Among 16 crystals that contain sulfur, the workflow searches for one with a density of 6.49 g/cm³ within 0.10 g/cm³. The density is obtained from r2SCAN calculations in the unnamed plane-wave code, one candidate at a time. The mean atomic mass of each candidate is already known and is listed below.

\begin{tabular}{lr}
\hline
candidate & mean atomic mass (u) \\
\hline
InTlTeS4 (I-4) & 82.1 \\
NaY2CuS4 (Cmcm) & 49.1 \\
Sn2Pb3S5 (R-3m) & 101.9 \\
GeSnSeS3 (C2/m) & 61.1 \\
Na6S5O (P31m) & 26.2 \\
Li2Pd2PtSN8 (C2/m) & 40.4 \\
VS2 (rutile) & 38.4 \\
AlWS4 (C2/m) & 56.5 \\
GeS2 (rutile) & 45.6 \\
Zn3CdS4 (P-4m2) & 54.6 \\
MgCdS2 (P-3m1) & 50.2 \\
Zn2Pb2SeS3 (P3m1) & 90.0 \\
In6S7 (P2\_1/m) & 70.3 \\
ZnCu2SnSe3S (Cm) & 72.5 \\
MgMnCu4Si2S8 (Pm) & 40.4 \\
Ba2AlOsS6 (Fm-3m) & 68.4 \\
\hline
\end{tabular}

For crystals that contain sulfur, earlier results indicate that the density is mostly higher where the mean atomic mass is higher. The search uses this to decide which candidate to try.

The first candidate is Na6S5O, with a calculated density of 2.07 g/cm³.

To bring the value up, the next candidate should have a higher mean atomic mass. The choice is Sn2Pb3S5, at 101.9 u, which gives 6.56 g/cm³.

The search is complete after two runs, because this crystal matches the target within the tolerance.